At which pressure does the lattice parameter a of ScTaNb2Mn2 (Imm2) reach 5.074 Å, within 0.008 Å? This is answered here by calculations with PBEsol in VASP 6.6.1. Keep in mind that runs exist only for 0, 5, 10 and 15 GPa, so the answer must be one of these settings.

A first calculation at 0 GPa yields 5.100 Å. The value so far is too high. Since pressure usually shortens the lattice parameters, the next setting to try is 10 GPa, which gives 5.021 Å.

A linear estimate from the last two results puts the target near 3.3 GPa. We run the closest available setting, 5 GPa, and obtain 5.059 Å. Between 0 GPa and 5 GPa, two adjacent settings, the computed value passes 5.074 Å, but neither result is within the tolerance. 5 GPa is the closer one, with 5.059 Å. Interpolating linearly, the target would be reached at about 3.2 GPa.